ZrO2 (Pca2_1): locating the share of Zr replaced by Nb that yields a chosen maximum gap near the Fermi level

The question is at which share of Zr replaced by Nb the maximum gap near the Fermi level of ZrO2 (Pca2_1) reaches 3.61 eV, within 0.10 eV. Calculations with PBEsol in VASP 6.6.1 are used to answer it. Calculations could be carried out only at the following settings: 0, 6.25, 12.5 and 25 %.

At 25 %, the result was 2.96 eV. Because the first run was made at the extreme setting and its result was too low, the search can proceed in one direction only. The run at 6.25 % followed and gave 3.18 eV. The change was in the right direction but insufficient, so the setting was moved further, to 0 %. It gave 3.85 eV. No available setting gives a result within the tolerance. The two settings on either side of the target of 3.61 eV are 0 % and 6.25 %, and the closer of them is 0 %, which gave 3.85 eV. Linear interpolation between their results indicates a setting of about 2.2 %.